At which biaxial strain in the (001) plane does GaCuSe2 (I-42d) reach a mean nearest-neighbour distance of 2.434 Å, to within 0.001 Å? This is settled by SevenNet-0 calculations run in SevenNet. Available settings for the runs: -1.6, -0.8, 0, +0.8 and +1.6 %, and no others.

The search starts at 0 %, which gives 2.439 Å. Because stretching a crystal usually moves its atoms apart, a value that is too high means stepping toward -1.6 %. Result: 2.429 Å.

Fitting a straight line to the last pair of runs points to about -0.80 %. At -0.8 %, the nearest setting on offer, the result is 2.434 Å. That is within tolerance, so the search stops here.